Reaching a target density in W4Mo (Fmmm) by varying the biaxial strain in the (100) plane

The question: at which biaxial strain in the (100) plane does the density of W4Mo (Fmmm) reach 17.696 g/cm³, within 0.020 g/cm³? Calculations with PET-MAD-S 1.6 in UPET answer it. Runs are available only at -1.5, -1, -0.5 and 0 %.

First run: at 0 %, the result is 17.351 g/cm³. At this point the value is too low. A known fact helps here: stretching a crystal usually lowers its density. It points the search toward -1 %. The value for -1 % is 17.575 g/cm³. By a linear estimate, the target lies at about -1.54 %. The nearest setting available is -1.5 %, which yields 17.690 g/cm³. The target was 17.696 g/cm³. This result lies within the tolerance, so we stop after three runs.